Finding the strain along the line at right angles to a shortest lattice vector under uniaxial stress at which GeBiSbTe4 (single layer) reaches a target band gap

Calculations with PBE in VASP were used to determine the strain along the line at right angles to a shortest lattice vector under uniaxial stress at which GeBiSbTe4 (single layer) attains a band gap of 0.355 eV, within 0.002 eV. Only the settings -2, -1, 0, +1 and +2 % are accessible in the present set of runs.

A first calculation at 0 % results in 0.334 eV. This is too low. Since one run does not show which direction to take, a second run was made at -1 %, giving 0.354 eV. No further settings were tried, as this value falls within the tolerance. The search thus required two runs.